Maximum zone-centre phonon frequency without LO shift of Sc3AlN4 (P4/mmm) as a function of strain along [110] under uniaxial stress

We asked at which strain along [110] under uniaxial stress the maximum zone-centre phonon frequency without LO shift of Sc3AlN4 (P4/mmm) reaches 730 cm⁻¹, to within 1 cm⁻¹, and answered this with PBEsol calculations in Quantum ESPRESSO. The setting can take only the values -2.4, -1.2, 0, +1.2 and +2.4 %, and no other values were available for the calculations.

The first run, at −1.2 %, gives 737 cm⁻¹. Because the value is too high and one run gives no direction, we made a second run at 0 %. This yields 743 cm⁻¹. A straight line through the last two runs reaches the target at about −2.6 %. The nearest available setting is −2.4 %, which gives 730 cm⁻¹. This value is close enough to the target of 730 cm⁻¹, and no further runs are needed.